# Picking one of the zinc-doped crystals that contain tellurium by its change in volume per atom

The task was to find a crystal with a change in volume per atom of 0.6 %, within 0.1 %, among 10 zinc-doped crystals that contain tellurium. Calculations used PET-OMat-S in UPET 0.3.1, one crystal after another.

Each candidate had a distance to the site's neighbours from previous calculations. These values are listed below.

| candidate | crystal structure | defect | mean distance to neighbours (Å) |
|---|---|---|---|
| MnTe | NiAs type | Zn-doped, −3% biaxial strain in the (0001) plane, cell of 36 atoms | 2.816 |
| In2SnTe | I-42d | Zn-doped, cell of 32 atoms | 2.716 |
| NaSc2AgTe2Se2 | P4/mmm | Zn-doped, cell of 32 atoms | 2.816 |
| CdHg4TeSe4 | Imm2 | Zn-doped, cell of 30 atoms | 2.520 |
| AlAgTe2 | I-42d | Zn-doped, cell of 32 atoms | 2.739 |
| MnCoTe | half-Heusler | Zn-doped, cell of 24 atoms | 2.705 |
| Cd3TeSeS | P3m1 | Zn-doped, cell of 36 atoms | 2.535 |
| MgCd5Te6 | P3m1 | Zn-doped, cell of 36 atoms | 2.709 |
| AgInTe2 | I-42d | Zn-doped, cell of 32 atoms | 2.685 |
| PbTe | rock salt | Zn-doped, cell of 32 atoms | 3.205 |

Earlier results for zinc-doped crystals that contain tellurium showed a pattern. Those with a larger distance to the site's neighbours mostly had a larger change in volume per atom. This guided the choice. A first calculation on Zn-doped AlAgTe2 gave a change in volume per atom of −0.3 %. This was too low. We picked Zn-doped MnTe, with a larger distance to the site's neighbours of 2.816 Å. The result was 0.6 %. The crystal matched the target. We stopped here.